## Determination of the strain along [010] under uniaxial stress that yields a target volume per atom in ZrTiSi4 (F222)

This section determines the strain along [010] under uniaxial stress at which the volume per atom of ZrTiSi4 (F222) equals 15.612 Å³ to within 0.020 Å³, using PBE calculations in GPAW. Calculations can be carried out only at -0.8, 0, +0.8 and +1.6 %.

The search begins at 0 %, where the value is 15.508 Å³.

The current value is too low. It is known that stretching a crystal usually gives it more volume. The search therefore moves to +1.6 %, which yields 15.713 Å³.

A linear estimate from the last two runs gives about +0.81 %. Since +0.8 % is the nearest available setting, it is used next, yielding 15.610 Å³.

The result is within the tolerance, so the search is complete after three runs.